**A search for a target density of CsRb (P4/mmm) by adjusting the biaxial strain in the (100) plane**

Using PW91 in GPAW 26.7.0, we search for the biaxial strain in the (100) plane that gives CsRb (P4/mmm) a density of 1.720 g/cm³, within 0.004 g/cm³. The choice is limited to 0, +1, +2 and +3 %, because runs were possible only at these settings.

We start at 0 %, which gives 1.773 g/cm³. Up to this point the value was too high. It is known that stretching a crystal usually lowers its density, so the search moved to +2 % and obtained 1.718 g/cm³. The run at +2 % gives 1.718 g/cm³, which meets the target of 1.720 g/cm³. In total, two runs were needed. An interpolation between the runs gives about +1.93 % as the setting for exactly 1.720 g/cm³.